This section describes a search over 14 crystals that contain selenium. The target is an effective electron mass of 0.040 mₑ, with a tolerance of 0.010 mₑ, and each effective electron mass is computed with LDA in SIESTA 5.4.2, one candidate at a time. We took the structures as relaxed with PBE and did not relax them again. From earlier calculations, the band gap of each candidate is already known. The values are listed below.

| candidate | structure | band gap (eV) |
|---|---|---|
| MgZn3Cd2Hg2Se8 | Cm | 0.358 |
| NaLiSe | half-Heusler | 2.387 |
| Al2CdSe4 | spinel | 1.157 |
| SnSeS | I2_12_12_1 | 1.452 |
| NaGaSe2 | I4/mcm | 1.530 |
| Mg2Pb2TeSe3 | P3m1 | 1.456 |
| ZnIn2Se4 | I-42m | 0.652 |
| Y2CdSe4 | spinel | 0.468 |
| ZnAl2Se4 | I-42m | 1.825 |
| Zn3Cd2SeS4 | R3m | 1.176 |
| Bi2Sb2Te5Se | Cm | 0.402 |
| MgZnSeS | P3m1 | 1.635 |
| Ge6Sn3Te3Se2S4 | Cm | 0.397 |
| Mg2Zn2TeSe3 | P3m1 | 0.601 |

To choose among the candidates, we relied on a trend seen in earlier results for crystals that contain selenium: a larger band gap mostly comes with a larger effective electron mass.

First we calculate Zn3Cd2SeS4 and obtain 0.119 mₑ. The result is above the target. We therefore pick Mg2Zn2TeSe3, whose band gap is smaller at 0.601 eV, and obtain 0.115 mₑ. Too high, so we move to a smaller band gap. The candidate MgZn3Cd2Hg2Se8 has 0.358 eV and gives 0.042 mₑ. That matches the target of 0.040 mₑ, and the search stops after three runs.